## Search over pressure for a set volume per atom of MoSe2 (2H-MoS2 type)

Aim: find the pressure at which MoSe2 (2H-MoS2 type) has a volume per atom of 15.76 Å³ (tolerance 0.40 Å³). Method: r2SCAN+rVV10, run in the unnamed plane-wave code. Calculations are limited to the settings -1, 0, 3, 7, 15, 30, 50 and 100 GPa.

The first calculation, at 0 GPa, comes out at 20.64 Å³.

The result is too high, and pressure lowers the volume per atom. Moved to 30 GPa accordingly, which gives 15.86 Å³.

That meets the target of 15.76 Å³ within tolerance. No further runs needed.